At which pressure does the volume per atom of Ge7Pb (P3m1) reach 25.21 Å³ within 0.07 Å³? Determined by calculations with GFN1-xTB in tblite. Of all settings, only 0, 1, 2, 3 and 4 GPa can be used for runs.

Starting at 0 GPa, the result is 26.19 Å³. 1 GPa comes next, because the value is too high and pressure lowers the volume per atom. It yields 25.78 Å³. By a straight line through the last two runs, the target lies at about 2.4 GPa. Run at 2 GPa, the nearest available: 25.41 Å³. A straight line through the last two results points to about 2.5 GPa. The nearest setting, 3 GPa, gives 25.07 Å³. No setting meets the target of 25.21 Å³. The neighbouring settings 2 GPa and 3 GPa bracket it, but neither is within tolerance. Closest is 3 GPa with 25.07 Å³. A linear interpolation reaches the target at about 2.6 GPa.